## Density of crystals of space group P1 that contain selenium: search for a set value

Of 11 crystals of space group P1 that contain selenium, one with a density of 6.18 g/cm³, within 0.20 g/cm³, is sought. Each candidate is calculated in turn with PBE in VASP 6.6.1.

The mean atomic mass of each candidate is already known:

\begin{tabular}{lr}
\hline
candidate & mean atomic mass (u) \\
\hline
Cd3Te2Se & 111.90 \\
Mg7Se & 31.14 \\
Mg5Se2 & 39.92 \\
Sn4Se3S & 92.98 \\
Sn4SeS3 & 81.25 \\
Nb2SnSe & 95.87 \\
Zn3Se2S & 64.36 \\
Si3Bi2TeSe2 & 98.47 \\
Nb2PdSe5 & 85.89 \\
HgPtSeF3 & 88.61 \\
PrYSe3 & 93.35 \\
\hline
\end{tabular}

Trend for crystals of space group P1 that contain selenium from earlier results: higher mean atomic mass, mostly higher density. The candidates are chosen accordingly. First candidate: Sn4Se3S, with a density of 5.59 g/cm³. Too low. Next candidate, higher in mean atomic mass: Si3Bi2TeSe2 (98.47 u), with 6.22 g/cm³. The target is 6.18 g/cm³, and this crystal meets it. Total: two runs.